# Selecting a candidate by maximum zone-centre phonon frequency without LO shift from crystals that contain carbon

Target: a maximum zone-centre phonon frequency without LO shift of 3505 cm⁻¹, within 100 cm⁻¹, among 12 crystals that contain carbon. Each candidate is calculated in turn with rVV10 in VASP 6.6.1.

Known values of the mean nearest-neighbour distance, from earlier calculations, are as follows.

| candidate | structure | mean nearest-neighbour distance (Å) |
|---|---|---|
| Ti2CCl2 | P-3m1 | 2.3125 |
| Ga2CCl2 | P-3m1 | 2.3576 |
| Te2C | Pa-3 | 1.9334 |
| H3CCl | P2_1/c | 1.2347 |
| C8NCl4 | P-1 | 1.4661 |
| H4CN2O | P2_12_12 | 1.0842 |
| As2TeH4C | P2_1/c | 1.6282 |
| ZnH6C2 | P2_1/c | 1.1945 |
| CO2 | rutile | 1.1766 |
| H2SeC4N | P2_1/c | 1.2925 |
| H4CN2O | P-42_1m | 1.0862 |
| GePbC2 | P-6m2 | 2.0581 |

Guided by earlier results for crystals that contain carbon, where a larger mean nearest-neighbour distance mostly came with a lower maximum zone-centre phonon frequency without LO shift, the search picks candidates accordingly.

The first candidate is H2SeC4N, and its maximum zone-centre phonon frequency without LO shift comes out as 3124 cm⁻¹.

That is too low, so a crystal with a smaller mean nearest-neighbour distance is next: CO2, with a mean nearest-neighbour distance of 1.1766 Å. It gives 2304 cm⁻¹.

CO2 goes against the rule of thumb, showing that mean nearest-neighbour distance does not fully determine the result. Further candidates follow. Next, H4CN2O (P2_12_12), picked for its smaller mean nearest-neighbour distance of 1.0842 Å because the last value was too low. It returns 3478 cm⁻¹.

Since this crystal fits, the search stops after three runs.